Among 11 crystals that contain gallium, one with a bulk modulus of 131 GPa within 3 GPa is sought. The calculations use PET-OMAD-S in UPET, one candidate at a time.

Each candidate's formation energy, taken from earlier calculations, appears in the following table.

<table>
<tr><th>candidate</th><th>formation energy (eV/atom)</th></tr>
<tr><td>Ga3InAsN3 (P3m1)</td><td>-0.17</td></tr>
<tr><td>ScVGaAs (Pmn2_1)</td><td>-0.53</td></tr>
<tr><td>GaIn3Te4 (Pmmm)</td><td>-0.27</td></tr>
<tr><td>SrGa2Au3 (P6/mmm)</td><td>-0.48</td></tr>
<tr><td>Ga4Sb3P (Amm2)</td><td>-0.15</td></tr>
<tr><td>Y7GaN8 (P-6m2)</td><td>-1.53</td></tr>
<tr><td>Ti3V3GaGe (R3)</td><td>-0.32</td></tr>
<tr><td>Ga4InAs2P3 (Cm)</td><td>-0.32</td></tr>
<tr><td>Ga3In3Sb5P (Cm)</td><td>-0.11</td></tr>
<tr><td>Al4Ga2Sb3As3 (Cm)</td><td>-0.23</td></tr>
<tr><td>Al2GaSbAs2 (Cm)</td><td>-0.28</td></tr>
</table>

Guiding the choice is a rule from earlier results for crystals that contain gallium: as formation energy rises, bulk modulus mostly falls.

The first candidate is ScVGaAs, with a bulk modulus of 118 GPa. The value lies below the target. A candidate with a lower formation energy is needed. Y7GaN8, at -1.53 eV/atom, gives 133 GPa. Here the result is within the tolerance around the target 131 GPa, so this is the crystal sought.